Here we search 10 crystals that contain indium for a longitudinal speed of sound of 5.94 km/s, to within 0.10 km/s. Each candidate is calculated in turn with SevenNet-0, using SevenNet.

Here is the mean nearest-neighbour distance for each candidate, taken from earlier calculations.

\begin{tabular}{lrr}
\hline
candidate & structure & mean nearest-neighbour distance (Å) \\
\hline
Mg3In2GeO8 & Cm & 1.9709 \\
In2SbP & R3m & 2.6530 \\
Al2Ga9InN12 & Cm & 1.9463 \\
ScIn3O6 & R-3 & 2.1292 \\
MgZnIn4N4F4 & F-43m & 2.0701 \\
GaIn6Sb7 & R3m & 2.8337 \\
Al2In4Sb5As & P3m1 & 2.7445 \\
GaIn6P7 & R3m & 2.5339 \\
Sc2GaInO6 & P1 & 2.0031 \\
La3In4BiO12 & Pm & 2.2287 \\
\hline
\end{tabular}

Previous results for crystals that contain indium point to a simple pattern. Where the mean nearest-neighbour distance is larger, the longitudinal speed of sound is mostly lower, and the search follows that.

1. Candidate one is GaIn6P7, and it gives 4.62 km/s.
2. Below target. Next is La3In4BiO12, chosen for its smaller mean nearest-neighbour distance (2.2287 Å), and it gives 5.17 km/s.
3. Since the value falls short, we turn to MgZnIn4N4F4, with a smaller mean nearest-neighbour distance of 2.0701 Å. The result is 4.59 km/s.
4. Here the rule of thumb fails: MgZnIn4N4F4 lands further from the target. Mean nearest-neighbour distance is clearly only part of the picture. The search continues. Since the value falls short, we turn to Al2Ga9InN12, with a smaller mean nearest-neighbour distance of 1.9463 Å. The result is 7.22 km/s.
5. Using a linear estimate, a mean nearest-neighbour distance of about 2.0066 Å should hit the target. The best match left is Sc2GaInO6, with 2.0031 Å, and its result is 5.97 km/s.

This crystal meets the target, so the search is done.